## Which of the crystals of 5 elements came closest to the wanted band gap

In this example we had 13 crystals of 5 elements and wanted to find one with a band gap of 2.748 eV, within 0.300 eV. We calculated the band gap with mBJ in VASP 6.6.1, one candidate at a time. The structures used here came from an earlier relaxation with PBE.

To guide the search, we used the mean atomic mass, which was already known for all candidates. The table below gives it.

```
candidate     structure  mean atomic mass (u)
GaIn5Sb2As3P         Cm                  95.3
NaZnP2HO7           P-1                  21.9
RbCd2BO3F2          R32                  45.2
CsRbCdSnI6           Pm                 121.1
RbHf2AlS5O         Amm2                  64.6
BaTiSnPbO6        F-43m                  60.7
BaSrHfTiO6           Cm                  54.7
ZrHfTiGeO8         Pmmm                  43.2
Zn2Cd2GeSnO8       Pmm2                  48.2
Zr2Si2GeSnN8         Pm                  38.7
AlGaIn3As2P3         Cm                  68.4
BaCNClO          P2_1/m                  43.0
Cd2Hg2TeSeS2         Pm                 112.1
```

We used a trend seen in earlier results for crystals of 5 elements: those with a higher mean atomic mass mostly had a smaller band gap. This guided which candidate we picked.

As the first candidate we took AlGaIn3As2P3. The result was 1.392 eV. The last value was too low, so we looked for a lower mean atomic mass. With 48.2 u, Zn2Cd2GeSnO8 fit, and it gave 2.230 eV. A straight line through the last two results gave about 35.7 u for the mean atomic mass we needed. The closest candidate still available was Zr2Si2GeSnN8, at 38.7 u, and it gave 2.753 eV. This crystal met the target of 2.748 eV within the tolerance, so we stopped.